The task is to find a crystal with a density of 7.433 g/cm³, within 0.200 g/cm³, among 14 crystals of space group R3. Calculations run one by one with PET-OMat-S in UPET. Each candidate's mean atomic mass is known in advance:

```
candidate   mean atomic mass (u)
Co3PdSi3Ge                 55.01
AlGa5As6                   68.76
Fe3SeO6                    34.25
VAl3O6                     22.79
TiMn2SnO6                  37.24
MnZnSn2O6                  45.37
TiFe2PbO6                  46.28
TiVMn2O6                   30.47
Sc3GaO6                    30.06
FeIr3Sn4                  138.42
AlGa2InO6                  37.72
Li2NbSbO6                  32.45
Ti3Nb3SnSb                 82.85
Ru4Ge3Sn                   92.61
```

Known trend for crystals of space group R3: mean atomic mass and density mostly rise together. The choice of candidates follows this. Candidate 1 is VAl3O6. The calculated density is 4.089 g/cm³. Too low. So the next pick has a higher mean atomic mass. AlGa5As6, with 68.76 u, gives 4.804 g/cm³. The result is below the target. Ru4Ge3Sn has a higher mean atomic mass (92.61 u) and is tried next. It gives 9.990 g/cm³. A straight line through the last two results puts the target at a mean atomic mass of about 80.85 u. Ti3Nb3SnSb comes nearest among those left, at 82.85 u. It gives 7.482 g/cm³. This is the crystal the search was for. The search ends.